There are 11 crystals of space group Cmmm to choose from. We look for one with a formation energy of -0.58 eV/atom, within 0.07 eV/atom. The formation energy is calculated with PBE in GPAW, one candidate at a time.

The following table gives the known mean atomic mass of every candidate.

\begin{tabular}{lr}
\hline
candidate & mean atomic mass (u) \\
\hline
CaMn2O3 & 33.0 \\
TaFeSe4 & 92.1 \\
HfVCo4Si4 & 57.8 \\
AlMo & 61.5 \\
CoNiPd2 & 82.6 \\
CaZn3Pd2 & 74.8 \\
VMo & 73.4 \\
WMoSi4 & 65.4 \\
BaMn2O3 & 49.2 \\
In4As3P & 89.4 \\
V2S5 & 37.5 \\
\hline
\end{tabular}

Earlier results for crystals of space group Cmmm show a trend. Those with a higher mean atomic mass mostly have a higher formation energy. We use this to choose the next candidate.

We begin with CaMn2O3, which gives -1.77 eV/atom. Too low. We move to a higher mean atomic mass and choose VMo (73.4 u). The result is -0.10 eV/atom. Draw a straight line through the last two points. It meets the target at a mean atomic mass of about 61.8 u. We take AlMo, with 61.5 u, which gives -0.12 eV/atom. Too high. We move to a lower mean atomic mass and choose BaMn2O3 (49.2 u). The result is -1.71 eV/atom. By a straight line through the last two results, we need a mean atomic mass of about 57.9 u. HfVCo4Si4 has 57.8 u, the nearest value left. Its result is -0.53 eV/atom. The value agrees with -0.58 eV/atom within the tolerance. So this crystal is the one we wanted.